### SnSb2Te4 (single layer): electron affinity against biaxial strain in its plane

Goal: the biaxial strain in its plane where SnSb2Te4 (single layer)'s electron affinity comes to 4.15 eV, within 0.02 eV. Calculations are done with revPBE+D3 in GPAW 26.7.0. All structures had been relaxed with r2SCAN first. That is a different method from the one used here. The available settings are 0, +0.75, +1.5 and +3 %, and no others.

First run: 0 %. Result: 3.93 eV.

The first value was too low, and it came from an end setting. Only one direction is open. The next run uses +1.5 % and gives 4.15 eV.

That is close enough. The search took two runs.